### Locating the strain along [0001] under uniaxial stress at which Ti (P6/mmm) attains a prescribed mean nearest-neighbour distance

This section follows a search for the strain along [0001] under uniaxial stress that gives Ti (P6/mmm) a mean nearest-neighbour distance of 2.6801 Å, within 0.0009 Å, the mean nearest-neighbour distance being calculated with PBEsol in the unnamed plane-wave code. It should be kept in mind that the available settings are restricted to -1.5, -0.75, 0, +0.75 and +1.5 %, and no calculation can be performed between or beyond them.

A first calculation at +0.75 % yields 2.6753 Å.

It is known that stretching a crystal usually moves its atoms apart. With the current value too low, this fixes the side on which the search must continue, and the run with +1.5 % returned 2.6797 Å. That meets the target. The setting sought is +1.5 %, with a result of 2.6797 Å, found in two runs.